This section seeks, among 12 point defects in crystals that contain arsenic, a crystal whose change in volume per atom equals -3.42 % to within 0.20 %, with each candidate calculated in turn using PBE as implemented in GPAW 26.7.0.

Earlier calculations have already provided the distance to the site's neighbours for every candidate, and these values are collected below.

<table>
<tr><th>candidate</th><th>crystal structure</th><th>defect</th><th>mean distance to neighbours (Å)</th></tr>
<tr><td>GaAs</td><td>wurtzite</td><td>5.56% C</td><td>2.077</td></tr>
<tr><td>CsCu4As3</td><td>P4/mmm</td><td>Sn-doped, cell of 32 atoms</td><td>2.732</td></tr>
<tr><td>AlAs</td><td>zinc blende</td><td>6.25% Zn</td><td>2.476</td></tr>
<tr><td>Al3Ga3SbAs5</td><td>P3m1</td><td>11.1% Si</td><td>2.440</td></tr>
<tr><td>Al4GaSbAs4</td><td>R3m</td><td>Ge-doped, cell of 30 atoms</td><td>2.470</td></tr>
<tr><td>TaNbAsP</td><td>Pc</td><td>12.5% Se</td><td>2.642</td></tr>
<tr><td>Al3InAs4</td><td>P-43m</td><td>Sn-doped, cell of 32 atoms</td><td>2.664</td></tr>
<tr><td>TaAs</td><td>WC type</td><td>25% C, +1.5% biaxial strain in the (0001) plane</td><td>2.479</td></tr>
<tr><td>Al2AsP</td><td>R3m</td><td>Te-doped, cell of 28 atoms</td><td>2.691</td></tr>
<tr><td>Cu3AsS4</td><td>Pmn2_1</td><td>P-doped, cell of 32 atoms</td><td>2.127</td></tr>
<tr><td>BeGeAs2</td><td>R3m</td><td>Bi-doped, cell of 28 atoms</td><td>2.763</td></tr>
<tr><td>Ga3Sb2As</td><td>P3m1</td><td>Ge-doped, cell of 24 atoms</td><td>2.510</td></tr>
</table>

The choice of candidates is guided by earlier results for point defects in crystals that contain arsenic, in which the change in volume per atom is mostly larger where the distance to the site's neighbours is larger.

For the first candidate, Te-doped Al2AsP, the result is 1.19 %. The result lies above the target, so the next candidate should have a smaller distance to the site's neighbours. This is P-doped Cu3AsS4, whose distance to the site's neighbours is 2.127 Å, and it yields -1.40 %. Since this is too high, a crystal with a smaller distance to the site's neighbours is taken next: GaAs with 5.56% C, with a distance to the site's neighbours of 2.077 Å, which gives -3.46 %. It follows that this is the crystal being looked for, found after three runs.